Which biaxial strain in the (001) plane gives CoNi2Ge6 (I4/mmm) the wanted volume per atom

The volume per atom of CoNi2Ge6 (I4/mmm) was to be brought to 15.452 Å³, within 0.010 Å³, by choosing the biaxial strain in the (001) plane. Each run used PBEsol in CP2K. Runs were possible only at -1, -0.5, 0, +0.5 and +1 %.

The first run, at 0 %, gave 15.489 Å³. The last value came out too high. As stretching a crystal usually gives it more volume, the appropriate side was clear, and -0.5 % produced 15.419 Å³. No available setting satisfied the tolerance. The two neighbouring runs, -0.5 % and 0 %, enclosed 15.452 Å³ between them. The nearer result belonged to -0.5 % (15.419 Å³), and linear interpolation indicated about -0.26 %.